For CaNi2P2 (I4/mmm), we search for the strain along [001] under uniaxial stress that brings the density to 5.020 g/cm³, within 0.006 g/cm³. Each run uses MACE-MPA-0 in MACE. Only the settings 0, +1.2, +2.4 and +3.6 % are available for a run, and the search stays within them.

Starting at +2.4 %, we find 5.035 g/cm³.
At this point the value is too high. The next run uses +3.6 %, because stretching a crystal usually lowers its density, and it gives 5.003 g/cm³.
Between +2.4 % and +3.6 %, which sit next to each other among the settings, the result crosses 5.020 g/cm³. Neither value lies within the tolerance, so the search ends without a match. +2.4 % gives the nearest result, 5.035 g/cm³. Interpolating linearly, the target falls at about +3.0 %.